# Exercise: screening crystals of space group I4/m by minimum direct gap

Calculations with HSE06 in VASP 6.6.1, one candidate at a time, are used to find which of 8 crystals of space group I4/m has a minimum direct gap of 4.74 eV, within 0.04 eV. Before these calculations, the structures were relaxed with a different method, PBE.

To guide the search, we use the mean atomic mass of each candidate, which is already available:

| candidate | mean atomic mass (u) |
|---|---|
| PbTiO3 | 61 |
| Sr2HfTiO6 | 50 |
| Sr2ZrTiO6 | 41 |
| Sr2ScNbO6 | 41 |
| Ca2ZrTiO6 | 32 |
| Ca2ScNbO6 | 31 |
| TiSnPb2O6 | 68 |
| Sr2ZrHfO6 | 54 |

Earlier calculations on crystals of space group I4/m show that the minimum direct gap mostly decreases as the mean atomic mass increases. This rule, which we apply only to crystals of space group I4/m, guides the choice. Our first choice is Sr2ScNbO6, which gives 4.51 eV. The result is below the target. The next candidate should have a lower mean atomic mass, so we take Ca2ZrTiO6 (32 u) and obtain 4.43 eV. This goes against our rule of thumb: Ca2ZrTiO6 lies further from the target. Clearly the mean atomic mass does not decide everything, and the search goes on. We are below the target, so we move to Ca2ScNbO6, with a lower mean atomic mass of 31 u. Its result is 4.74 eV. This crystal meets the requirement, and we stop here after three runs.